The question is which biaxial strain in the (100) plane brings the minimum optical phonon frequency of Ba2ZnN2 (I4/mmm) to 44.65 cm⁻¹, within 1.00 cm⁻¹. Each run uses LDA in SIESTA. Runs can be made at -3, -2, -1 and 0 % and at no other settings.

Run one: 0 %, with 74.22 cm⁻¹. The first run used the extreme setting and gave a value that is too high, so only settings on one side remain. The next is -2 %, which gives 58.78 cm⁻¹. The last two runs, joined by a straight line, point to about -3.8 %. -3 % is the closest available and gives 45.13 cm⁻¹. The result lies within tolerance, and the search is complete after three runs.

Run log, in the order the calculations were made:

```
strain (%)	min. optical phonon at Γ (cm⁻¹)
0	74.22
-2	58.78
-3	45.13
```